This section searches 10 crystals of three elements for a minimum direct gap of 2.19 eV, with a tolerance of 0.10 eV. We compute the minimum direct gap of one candidate after another with PBE in CP2K.

The following table gives, for every candidate, the mean nearest-neighbour distance known from earlier calculations.

| candidate | mean nearest-neighbour distance (Å) |
|---|---|
| Zn3Cd4Te7 (Imm2) | 2.7579 |
| ZrTiO4 (P4/mmm) | 2.1453 |
| La3ScO6 (R3) | 2.2346 |
| ZrGeO4 (P4/nbm) | 1.8863 |
| Ti3GeO8 (C2/m) | 1.9429 |
| HfSn3O8 (C2/m) | 2.0915 |
| Al7As3P4 (R3m) | 2.4067 |
| LaNbO4 (I4_1/a) | 1.9854 |
| Al2GaAs3 (P3m1) | 2.4845 |
| InAgS2 (I-42d) | 2.5332 |

The choice of the next candidate follows a trend seen in earlier results for crystals of three elements: a larger mean nearest-neighbour distance mostly comes with a smaller minimum direct gap.

1. For Zn3Cd4Te7, our first candidate, the calculation yields 0.63 eV.
2. Too low a value calls for a smaller mean nearest-neighbour distance. With 2.4067 Å, Al7As3P4 fits, and its calculation yields 2.21 eV.

With this crystal the search reaches its goal. It takes two runs in all.